Among 8 crystals of space group I-42d that contain tellurium, which has an elastic constant C12 of 46.13 GPa? We accept a deviation of 0.90 GPa. The elastic constant C12 comes from PBEsol calculations in Quantum ESPRESSO 7.5, one candidate at a time.

We already know the formation energies from earlier calculations. They are:

| candidate | formation energy (eV/atom) |
|---|---|
| AlCuTe2 | -0.2751 |
| LiGaTe2 | -0.5744 |
| Be2TeSe | -0.5541 |
| MgCdTe2 | -0.5925 |
| Mg2TeSe | -1.0073 |
| Al2TeC | -0.1505 |
| B2TeC | 0.4409 |
| AlAgTe2 | -0.2825 |

In crystals of space group I-42d that contain tellurium, a higher formation energy tends to come with a higher elastic constant C12. Earlier results show this, and it steers the next pick. Starting with AlAgTe2, we obtain 42.76 GPa. The result falls short of the target, so a higher formation energy is needed. AlCuTe2 has -0.2751 eV/atom and gives 46.46 GPa. This crystal fits. No further candidate is needed.